Goal: among 13 crystals of space group I-42m that contain oxygen, one with a density of 5.192 g/cm³, within 0.100 g/cm³. The density is calculated per candidate with PET-OMat-S in UPET.

The following table gives the known mean atomic mass for each candidate.

```
candidate  mean atomic mass (u)
AlCd2AgO4                 52.96
KLaTi2O6                  36.97
LaAl2FeO6                 34.47
Zn3BeO4                   33.64
ScHf2AgO6                 60.58
LaYGa2O6                  46.33
ScZr2AgO6                 43.13
BeCd3O4                   51.28
Zr3TiO8                   37.46
ScTi2AgO6                 34.46
NaHf2BiO6                 68.49
Li3PO4                    14.47
SrCaRu2O6                 42.58
```

Within crystals of space group I-42m that contain oxygen, earlier results show that the density is mostly higher when the mean atomic mass is higher. Candidates are chosen with this in mind. For LaYGa2O6, the first candidate, the calculation gives 6.573 g/cm³. This is too high, so the next candidate has a lower mean atomic mass: Zn3BeO4, with 33.64 u. It gives 5.189 g/cm³. This is the crystal the search was looking for.